Target: a surface energy of 0.55 J/m², within 0.01 J/m², among 11 films that contain selenium. Method: PET-MAD-S 1.6+D3(BJ) in UPET 0.3.1, one candidate per run. The table below summarises the mean nearest-neighbour distance for each candidate, taken from earlier calculations.

```
candidate        crystal structure    film  mean nearest-neighbour distance (Å)
ZnSe(11-20)               wurtzite   6.1 Å                                 2.39
GaCuSe2(110)                 I-42d   7.9 Å                                 2.36
Zn4CdSe5(11-20)                R3m   6.1 Å                                 2.42
HgSe(110)              zinc blende   4.3 Å                                 2.58
Hg2TeSe(11-20)                 R3m   9.1 Å                                 2.66
GaCu2BSe4(100)                 I-4  10.8 Å                                 2.16
Zn4TeSeS2(010)                  Cm   4.0 Å                                 2.31
InCuSe2(110)                 I-42d   6.2 Å                                 2.41
KHgSe(001)                    C2/m  14.5 Å                                 2.93
ZnInAsSe(11-20)                R3m  12.5 Å                                 2.47
CdHg4TeSe4(010)               Imm2   4.5 Å                                 2.61
```

Earlier results for films that contain selenium show that those with a larger mean nearest-neighbour distance mostly have a lower surface energy. This guides the choice of the next candidate.

The first run is for GaCuSe2(110) and gives 0.59 J/m². Since the value is too high, the next crystal should have a larger mean nearest-neighbour distance. The choice is InCuSe2(110), at 2.41 Å, and it yields 0.55 J/m². This crystal is the one that was looked for, so the search ends here.